### The mean nearest-neighbour distance of In4As3P (Cmm2) as a function of biaxial strain in the (100) plane, with a search for a target value

Here I determine, with GFN1-xTB calculations in tblite 0.8.0, the biaxial strain in the (100) plane at which In4As3P (Cmm2) has a mean nearest-neighbour distance of 2.629 Å within 0.001 Å. I can give results for 0, +1.2, +2.4 and +3.6 % only, since these are the settings at which runs are possible.

Starting at +1.2 %, I get 2.611 Å. So far the result is too low, and stretching a crystal usually moves its atoms apart. I therefore tried +3.6 % next and got 2.629 Å. It meets the target of 2.629 Å within the tolerance, so I made no further runs.